The question is which biaxial strain in the (001) plane gives Cd2HgS3 (I-4m2) a strain normal to the plane of 0.996 %, within a tolerance of 0.200 %. Each step is a calculation with Stillinger-Weber, carried out in LAMMPS 22 Jul 2025. Because runs can only be performed at -2, -1, +1 and +2 %, the question comes down to choosing among these settings.

To begin with, a run at -2 % gives 1.739 %. It is known that a crystal that is stretched in a plane usually gets thinner across it. Since the value found so far is too high, the search shifts accordingly to +1 %, where the result is -0.874 %.

A straight line through the last two runs reaches the target at about -1.1 %. The nearest available setting is -1 %, which gives 0.875 %. That is within the tolerance, so the search ends there, after three runs.